Goal: find the biaxial strain in the (010) plane at which the volume per atom of MgWO4 (P2/c) reaches 10.65 Å³, within 0.02 Å³. Calculated with r2SCAN in VASP 6.6.1. The available settings are -3, -2, -1 and 0 %. Nothing in between can be run.

Run 1, at 0 %, gives 10.94 Å³. -2 % is next, because stretching a crystal usually gives it more volume and the value so far is too high. It gives 10.70 Å³. Step helped, but too small. Continued to -3 %. Value: 10.58 Å³. -3 % and -2 % are neighbours, and the target of 10.65 Å³ falls between their results. Neither is close enough. The search ends without a match. Best is -2 %, at 10.70 Å³. Linear interpolation gives about -2.4 % for the target.